Our aim was to identify, among 8 crystals of three elements, a crystal with an elastic constant C11 of 82 GPa to within 10 GPa. Each candidate's elastic constant C11 was calculated in turn with SevenNet-0 in SevenNet.

Previous calculations provide the mean nearest-neighbour distance for all candidates, which are summarised in the table that follows.

| candidate | structure | mean nearest-neighbour distance (Å) |
|---|---|---|
| ThNi2H2 | P6/mmm | 1.9134 |
| AlInSe3 | P6_3/mmc | 2.5765 |
| In5As4P | I-4 | 2.6290 |
| EuNb2O6 | P4/mmm | 2.0744 |
| KInPt | half-Heusler | 3.0071 |
| Mg3HgS4 | P3m1 | 2.4837 |
| GeSn4C3 | P-43m | 2.2708 |
| HfWN | P3m1 | 2.2153 |

For crystals of three elements, previous results indicate that the elastic constant C11 tends to be lower where the mean nearest-neighbour distance is larger, and the choice of the next candidate followed this trend. A first calculation, for EuNb2O6, yielded an elastic constant C11 of 347 GPa. The result was too high. We therefore chose a candidate with a larger mean nearest-neighbour distance, KInPt with 3.0071 Å, and obtained 78 GPa. The search therefore stopped with this crystal as the one being looked for.